# Target mean nearest-neighbour distance among crystals that contain nickel

This search goes through 13 crystals that contain nickel to find a mean nearest-neighbour distance of 1.8521 Å within 0.0200 Å. The calculations use r2SCAN in the unnamed plane-wave code, one candidate at a time. The candidates and their known mean atomic masses are listed below.

```
candidate,mean atomic mass (u)
CoNiSi2 (Pmn2_1),43.4
AlNi2Cu3O6 (C2/m),35.9
NiWS4 (P2/c),61.8
Al3NiCuIr (P4mm),65.9
InNi2Ag (P4/mmm),85.0
ZrInNi2 (P6_3/mmc),80.9
In6Ni (P4/mmm),106.8
Ni2PdPtSiGe3 (Pm),83.1
Mn2FeCo2Ni2Cu (P4mm),58.1
MnInNiRh (Pmmm),82.8
NiCuSe2 (P3m1),70.0
Ti2NiPtGe2 (P-4m2),82.5
NbNiGe (P6_3mc),74.7
```

Among crystals that contain nickel, a higher mean atomic mass mostly goes with a larger mean nearest-neighbour distance. This is known from earlier results. We use it to choose the next candidate.

Candidate 1 is MnInNiRh. Its mean nearest-neighbour distance is 2.6761 Å. The value lies above the target. The next choice is AlNi2Cu3O6, with a lower mean atomic mass of 35.9 u. It gives 1.8434 Å. The crystal therefore meets the target. No further candidates were examined.